The target is a density of 3.902 g/cm³ for SiGe (R3m), with a tolerance of 0.005 g/cm³. We vary the biaxial strain in the (0001) plane and calculate each setting with PBEsol in the unnamed plane-wave code. Only the settings -0.5, 0, +0.5 and +1 % can be computed, and the search is restricted to these values.

Our starting point is 0 %, which gives 3.930 g/cm³. The result so far is too high, and stretching a crystal usually lowers its density. On that basis the search continues with +0.5 %, which returns 3.899 g/cm³. This is within the tolerance, so the search ends here. An interpolation between the runs suggests that exactly 3.902 g/cm³ lies at about +0.452 %.